### Tuning the density of MgZn3O4 (P3m1) through the biaxial strain in the (0001) plane

The aim of this part of the work was to locate the biaxial strain in the (0001) plane for which the density of MgZn3O4 (P3m1) equals 4.822 g/cm³ within a tolerance of 0.008 g/cm³. The calculations were carried out with PET-OMat-S in UPET. Since runs are possible only at -1.6, -0.8, 0, +0.8 and +1.6 %, the answer is restricted to these values.

An initial calculation at 0 % yields 4.775 g/cm³. It is known that stretching a crystal usually lowers its density. As the current result was too low, this pointed to −1.6 % as the next setting, and the run there gave 4.860 g/cm³. From a linear estimate through the previous two runs, the target should lie at about −0.88 %. The closest setting that can be used is −0.8 %, and it gives 4.817 g/cm³. The result is thus within the tolerance, and the search concluded after three runs in total.